We require the pressure that brings the Debye temperature of MgSe (rock salt) to 401.9 K (tolerance 2.0 K). Runs were made with Quantum ESPRESSO at the PBEsol level. For this study, calculations are possible at 0, 1.5, 3, 4.5 and 6 GPa and at no other setting.

Starting at 0 GPa, the value obtained is 391.2 K. Because the first setting was at the edge of the range and its value was too low, the remaining settings all lie in one direction. 1.5 GPa follows and returns 402.1 K. That is close enough to the target, and the search stops at this point. For exactly 401.9 K, interpolation between the runs gives a setting of about 1.47 GPa.